The aim was a band gap of 0.550 eV for CsRbPb2I6 (P4/mmm), within 0.050 eV, by varying the pressure. Calculations used PBEsol in GPAW 26.7.0. Only 0, 1.5, 3 and 6 GPa are available as settings for the runs.

A first calculation at 6 GPa yields 0.397 eV.

An extreme setting was tried first. It gave a value that was too low, which left settings on one side only. The second run, with 3 GPa, gave 0.654 eV.

No available setting reaches 0.550 eV within the tolerance. The two neighbouring settings 3 GPa and 6 GPa give results on either side of it. Of these, 3 GPa is closer, with 0.654 eV. Linear interpolation places the target at about 4.2 GPa.